The search covers 8 crystals that contain yttrium and seeks an effective electron mass of 0.354 mₑ, within 0.005 mₑ. The effective electron mass of each candidate is calculated separately with TPSS in VASP 6.6.1. For each candidate, the band gap is known from earlier calculations and is given below.

```
candidate            structure  band gap (eV)
LuYSi2O7                    C2          5.062
YInN2                     R-3m          1.526
YScInN3                   P3m1          1.200
LiYO2                 I4_1/amd          4.420
YScGaN3                   P3m1          0.816
Y2SiGeO7                    Cm          4.710
Y4Hf2TiSnO14              C2/m          3.133
YAlO3         cubic perovskite          2.918
```

Earlier results for crystals that contain yttrium show that those with a larger band gap mostly have a larger effective electron mass. This guides the choice of candidates.

The first candidate is Y4Hf2TiSnO14, with an effective electron mass of 1.656 mₑ.

This result is too high, so the next candidate has a smaller band gap: YScInN3, with 1.200 eV. It gives 0.457 mₑ.

A straight line through the previous two results reaches the target at a band gap of about 1.034 eV. Calculating YScGaN3, the closest remaining candidate at 0.816 eV, gives 0.353 mₑ.

With this result the search for a crystal matching 0.354 mₑ is complete.